**Finding a crystal with a given transverse speed of sound among crystals of space group R3m**

The aim is to find which of 13 crystals of space group R3m has a transverse speed of sound of 2.076 km/s, within 0.100 km/s. The transverse speed of sound is calculated with SevenNet-0 in SevenNet, one candidate at a time. For each candidate, the volume per atom has been computed before. The following table lists these values.

| candidate | volume per atom (Å³) |
|---|---|
| ZnCd3TeSe3 | 29.74 |
| In5SbAs2P2 | 29.56 |
| GaIn4AsP4 | 25.86 |
| ZnCd4Te4Se | 33.70 |
| ZnGeAs2 | 23.74 |
| Cd2TeSe | 33.13 |
| In2AsP | 27.90 |
| NaTi4BiO8 | 12.35 |
| ScAlO3 | 10.64 |
| Zn2Cd2SeS3 | 24.00 |
| Zn3CdSeS3 | 22.46 |
| CaZnFe4O8 | 11.81 |
| MgScGaO4 | 11.59 |

Previous work on crystals of space group R3m indicates that a larger volume per atom usually accompanies a lower transverse speed of sound. This relation helps decide which candidate to try next.

Starting with MgScGaO4, we obtain 3.817 km/s.

The result lies above the target, so the next choice is GaIn4AsP4, with a larger volume per atom of 25.86 Å³. This gives 2.263 km/s.

A straight line through the last two results puts the target at a volume per atom of about 27.58 Å³. Of the crystals left, In2AsP comes nearest (27.90 Å³), and it gives 2.111 km/s.

The result falls within the tolerance, so this crystal is the one sought, found after three runs.